For ZnCd3Se4 (Pm), we vary the strain along [100] under uniaxial stress and calculate the volume per atom with LDA in CP2K until it meets 26.16 Å³, within 0.01 Å³. For this question, the workflow performs runs at 0, +0.8, +1.6 and +2.4 % and at no intermediate setting.

The first run, at 0 %, gives 26.00 Å³. The current result is too low, and stretching a crystal usually gives it more volume. The next run therefore uses +0.8 % and yields 26.08 Å³. A straight line through the last two runs reaches the target at about +1.60 %. The nearest available setting is +1.6 %, which gives 26.16 Å³. This value falls within the tolerance, and the search concludes.

All runs described above appear in the table below, in the order in which they ran.

| strain (%) | volume per atom (Å³) |
|---|---|
| 0 | 26.00 |
| 0.8 | 26.08 |
| 1.6 | 26.16 |